For K3Nb3B2O12 (P31m), the aim is a minimum direct gap of 2.287 eV, within 0.040 eV, and the biaxial strain in the (0001) plane needed for it is sought through calculations with PBEsol in VASP 6.6.1. Runs could be performed at 0, +0.8, +1.6 and +2.4 % and at no other settings.

The search begins at +0.8 %, which gives 2.209 eV. Since the value is too low and a single run gives no direction, a second one follows at +2.4 %, yielding 1.957 eV. A straight line through the last two runs reaches the target at about +0.30 %. The nearest available setting is 0 %, which gives 2.390 eV. No setting met the target. The neighbouring settings 0 % and +0.8 % bracket the target of 2.287 eV, but neither result falls within the tolerance. The closer of the two is +0.8 %, with 2.209 eV, and a straight line between the two results reaches the target at about +0.46 %.